# Tuning the minimum direct gap of AlPO4 (I-4) by pressure

Goal: a minimum direct gap of 8.53 eV for AlPO4 (I-4), within 0.05 eV, by choice of pressure. The runs are done with HSE06@PBE in GPAW 26.7.0. Structure relaxation was done separately, with PBEsol, before these runs. The choice of settings is limited to 0, 4, 8 and 12 GPa.

The search begins at 0 GPa, with a result of 7.56 eV. The first result, taken at an end of the range, was too low. This leaves only one direction open. Running with 8 GPa gives 8.52 eV. This meets the target of 8.53 eV within the tolerance, and the search stops.